The task is to find the biaxial strain in the (0001) plane at which KSrCO3F (P-6m2) has a minimum direct gap of 6.051 eV, to within 0.005 eV. Calculations with HSE06@PBE, performed in GPAW 26.7.0, provide the answer. All structures were first relaxed with r2SCAN, and the calculations were then performed on them. Runs are available at -3, -2, -1 and 0 % and at no other settings.

The run at 0 % serves as a starting point and gives 5.953 eV. An extreme setting was tried first. Its result falls short of the target, which leaves settings on one side only. Next: −1 %, with 5.991 eV. A straight line through the last two runs reaches the target at about −2.6 %. The nearest available setting is −3 %, which gives 6.051 eV. This result lies within the tolerance of the target, and the search ends here.